Among 9 crystals that contain silicon we look for a crystal whose effective electron mass is 0.50 mₑ to within 0.04 mₑ. Each candidate is calculated separately with PBE, using VASP 6.6.1. The table below gives the band gap of every candidate, taken from earlier calculations.

| candidate | structure | band gap (eV) |
|---|---|---|
| YTaSi2O8 | I-4m2 | 3.34 |
| Si5GeSnC5 | R3 | 1.60 |
| Si16Ge3C | P1 | 0.35 |
| ZrHfSi2N4O2 | P1 | 2.95 |
| YInSi2O7 | C2 | 3.48 |
| ZnSiN2 | R-3m | 2.14 |
| RbGaSiO4 | P6_3 | 3.87 |
| Si5SnPbC5 | P3 | 1.08 |
| Y2Si2O7 | C2/m | 4.87 |

For crystals that contain silicon, earlier results indicate that a larger band gap mostly goes with a larger effective electron mass. The search uses this relation. For Si16Ge3C, chosen first, the result is 0.29 mₑ. Since the value falls short of the target, we turn to a crystal with a larger band gap, Si5SnPbC5 (1.08 eV). Its result is 0.33 mₑ. The last two points, taken on a straight line, give about 4.18 eV as the band gap for the target. The nearest remaining crystal is RbGaSiO4, at 3.87 eV, and it yields 0.45 mₑ. The value is too low. Moving to a larger band gap, we calculate Y2Si2O7, whose band gap is 4.87 eV, and obtain 0.52 mₑ. Its result lies within the tolerance, so this is the crystal that was looked for.